This search concerns Si5Ge (I-4m2). We want its maximum zone-centre phonon frequency without LO shift to come to 499.4 cm⁻¹, within 0.6 cm⁻¹, by choosing the biaxial strain in the (110) plane. Each setting is calculated with PBEsol in GPAW. Settings in between cannot be run. The allowed settings are -1.5, -1, -0.5 and 0 %.

At 0 %, the first run gives 495.6 cm⁻¹. The first run sits at one end of the available settings. Its value is too low. Settings on one side remain to be tried. Next comes −1 %, with a result of 503.3 cm⁻¹.

A straight line through the last two runs reaches the target at about −0.49 %. The nearest available setting is −0.5 %. It gives 499.4 cm⁻¹. The tolerance is met. The search took three runs in total.